Finding the pressure that gives TiNi2WSi4 (P2/m) the wanted volume per atom

I searched for the pressure that gave TiNi2WSi4 (P2/m) a volume per atom of 13.26 Å³ within 0.03 Å³, calculating each setting with PBE in VASP. Runs were possible at 0, 2, 4 and 8 GPa and at no other settings.

My first run was at 0 GPa. It gave 13.43 Å³. With the result too high, I used the fact that pressure lowers the volume per atom to pick the side of the next step. 2 GPa gave 13.26 Å³. That matched the target of 13.26 Å³ within the tolerance, so I stopped.